The task is to determine at which biaxial strain in the (0001) plane the maximum zone-centre phonon frequency without LO shift of NiS (NiAs type) comes to 281.93 cm⁻¹ within 0.60 cm⁻¹. Each run is an r2SCAN calculation in the unnamed plane-wave code. Only the settings 0, +1.2, +2.4 and +3.6 % are open to calculation, so the search proceeds over this list alone.

Our first run is made at 0 %, and it gives 294.52 cm⁻¹.

The value from the first run, made at an extreme setting, is too high. Because no setting lies further out on that side, the search must turn toward the others, and the next run, with +1.2 %, gives 291.27 cm⁻¹.

The straight line through the two latest runs meets the target at about +4.6 %. Taking the nearest available setting, +3.6 %, we find 281.98 cm⁻¹.

Since this is close enough to the target of 281.93 cm⁻¹, no further runs are needed.

The following table brings the runs together in the order in which they were made, so the steps of the exercise can be followed at a glance.

```
strain (%),"max. phonon at Γ, no LO shift (cm⁻¹)"
0,294.52
1.2,291.27
3.6,281.98
```